# Finding the biaxial strain in the (100) plane that gives B3P2N (Imm2) the wanted minimum direct gap

For B3P2N (Imm2), I look for the biaxial strain in the (100) plane that brings the minimum direct gap to 0.75 eV, with a tolerance of 0.01 eV. Each run is a PBEsol calculation in ABINIT. The settings at which I am able to carry out runs are 0, +1, +2 and +3 %.

A run at 0 % comes first, and it yields 0.91 eV.

My first run used a setting at the end of the range, and its value came out too high. Only settings on one side remain, so I try +1 % next, which gives 0.84 eV.

A linear estimate based on the last two runs gives about +2.3 %. Since +2 % is the nearest setting available, I run it and find 0.75 eV.

This result lies within the tolerance of the target value, so no further run is needed.

Here, in the order in which I made them, are all the runs discussed so far.

\begin{tabular}{lr}
\hline
strain (\%) & minimum direct gap (eV) \\
\hline
0 & 0.91 \\
1 & 0.84 \\
2 & 0.75 \\
\hline
\end{tabular}